The aim is to find, among 8 crystals of space group R3m that contain arsenic, a crystal whose maximum zone-centre phonon frequency without LO shift is 352.06 cm⁻¹ to within 9.00 cm⁻¹. Candidates are calculated one after another using MACE-MPA-0+D3(BJ) in MACE. The table below lists the bulk modulus of each candidate, taken from previous calculations.

<table>
<tr><th>candidate</th><th>bulk modulus (GPa)</th></tr>
<tr><td>Al4SbAsP2</td><td>86.48</td></tr>
<tr><td>Ga2In2Bi3As</td><td>48.57</td></tr>
<tr><td>In5Sb2As3</td><td>49.28</td></tr>
<tr><td>SbAsTe2Se</td><td>25.42</td></tr>
<tr><td>AgBiAsI</td><td>38.92</td></tr>
<tr><td>Ga5SbAs2P2</td><td>72.27</td></tr>
<tr><td>Al2AsP</td><td>96.14</td></tr>
<tr><td>In5SbAs2P2</td><td>58.38</td></tr>
</table>

The selection is guided by a trend seen in earlier results for crystals of space group R3m that contain arsenic: those with a higher bulk modulus tend to have a higher maximum zone-centre phonon frequency without LO shift. The search starts with Ga2In2Bi3As, and the result is 196.20 cm⁻¹. The result is too low, so a crystal with a higher bulk modulus is taken next: Ga5SbAs2P2, with a bulk modulus of 72.27 GPa. It gives 367.65 cm⁻¹. The last value being too high, In5SbAs2P2 follows, with a lower bulk modulus of 58.38 GPa. It returns 317.96 cm⁻¹. For the target of 352.06 cm⁻¹, the bulk modulus should lie between 58.38 GPa and 72.27 GPa, according to the results obtained and the rule applied throughout the search. No untried candidate falls within that window, and the search therefore ends here without a result. The closest value, 367.65 cm⁻¹, was found for Ga5SbAs2P2.